Searching crystals that contain chlorine for a given effective electron mass

I ask which of 8 crystals that contain chlorine has an effective electron mass of 0.464 mₑ, within 0.009 mₑ, and calculate the effective electron mass for one candidate at a time with SCAN in VASP 6.6.1. Before these calculations I relaxed the crystal structures with a different method, PBE. For each candidate, the table gives its band gap from earlier calculations.

```
candidate,band gap (eV)
Cs2Sn2Br3Cl3 (Amm2),1.330
Cs2SnPbBr3Cl3 (Pm),1.663
PbClF (P4/nmm),3.748
K3BrCl2 (P-3m1),5.220
Ag3BrCl2 (Immm),1.238
Cs2Pb2Br3Cl3 (Amm2),2.328
Mg2PCl (R3m),0.595
GeSnPb2Cl8 (P2/m),2.856
```

The choice is guided by a trend seen earlier for crystals that contain chlorine. Where the band gap is larger, the effective electron mass is mostly larger as well.

Cs2Pb2Br3Cl3 comes first and gives 0.263 mₑ. That is too low, so I turn to a crystal with a larger band gap: PbClF, whose band gap is 3.748 eV. It gives 0.460 mₑ. So this is the crystal the search was meant to find.